### Dependence of the band gap of AlGa3B2N6 (Amm2) on pressure

A target band gap of 3.349 eV for AlGa3B2N6 (Amm2), within 0.004 eV, is approached by varying the pressure, with each run computed using HSE06@PBE in GPAW 26.7.0. Structural relaxation was performed separately, using rev-vdW-DF2, before the properties were computed. Only the settings 0, 0.5, 1 and 2 GPa were accessible to the calculations.

The first run, at 0 GPa, gives 3.308 eV. The value from the first run at an extreme setting was found to be too low, which left settings on one side only. 0.5 GPa was taken next and gave 3.330 eV. From a straight line through the two most recent results, the target is expected at about 0.93 GPa. At 1 GPa, the nearest available setting, 3.350 eV is obtained. The result falls within the tolerance, and the search was terminated at this point.